Here's a search through 8 crystals of three elements for an electronic permittivity of 2.52 (tolerance 0.06). Each electronic permittivity is a PBEsol calculation in VASP 6.6.1, done one candidate at a time.

The table below lists the band gap of each candidate, as known from earlier calculations.

<table>
<tr><th>candidate</th><th>structure</th><th>band gap (eV)</th></tr>
<tr><td>Li3HF2</td><td>C2/c</td><td>6.13</td></tr>
<tr><td>Li3AgCl4</td><td>Pm-3m</td><td>1.53</td></tr>
<tr><td>Li4HI3</td><td>Pm-3m</td><td>3.32</td></tr>
<tr><td>Cs2NaBr3</td><td>P-3m1</td><td>3.98</td></tr>
<tr><td>Cs3RbBr4</td><td>Im-3m</td><td>4.18</td></tr>
<tr><td>K3Li5S4</td><td>P-43m</td><td>2.73</td></tr>
<tr><td>BaPb3O4</td><td>I4mm</td><td>1.87</td></tr>
<tr><td>Y2Ti2O7</td><td>C2/m</td><td>3.87</td></tr>
</table>

Earlier results for crystals of three elements show that a larger band gap mostly goes with a lower electronic permittivity, so that's a useful guide for picking the next candidate.

1. First up: Y2Ti2O7, with an electronic permittivity of 4.22.
2. That's above the target. Next is Cs3RbBr4, whose band gap is larger at 4.18 eV, and it gives 3.13.
3. That's too high, so next is a crystal with a larger band gap: Li3HF2, at 6.13 eV. It gives 2.49.

This crystal fits 2.52, which means the search is over after three runs.